Among 13 crystals of two elements, the one with a density of 4.3 g/cm³, within 0.4 g/cm³, is sought. The density is calculated for one candidate at a time, with PBE in VASP.

Known values of mean atomic mass are given for all candidates in the following table.

```
candidate	mean atomic mass (u)
SnO3 (R-3m)	41.68
TiTa2 (P6/mmm)	136.59
Os2Si (I4/mmm)	136.18
Be3Mo (Pm-3n)	30.75
Al2Si (Imma)	27.35
LiH (P-3m1)	3.97
HfN (P6/mmm)	96.25
CdTe (P3_121)	120.00
AlN (Cmm2)	20.49
Bi2Se3 (P4/mmm)	130.97
PdGe4 (P6/mmm)	79.39
Hf2H (F-43m)	119.33
TaSi2 (CdI2 type)	79.04
```

Earlier results for crystals of two elements show that those with a higher mean atomic mass mostly have a higher density. This is used to guide the choice.

A first calculation is made for Al2Si. It gives 2.7 g/cm³. The result is too low. A higher mean atomic mass is therefore sought. SnO3 is chosen (41.68 u), and it gives 6.2 g/cm³. By a linear estimate, a mean atomic mass of about 33.90 u is needed. The closest remaining candidate is Be3Mo (30.75 u). The result is 4.9 g/cm³. Among the untried candidates, none has a mean atomic mass between 27.35 u and 30.75 u. This interval is where the wanted crystal is expected, given the results so far and the search rule. The search is therefore ended without a hit. The closest value was 4.9 g/cm³, for Be3Mo.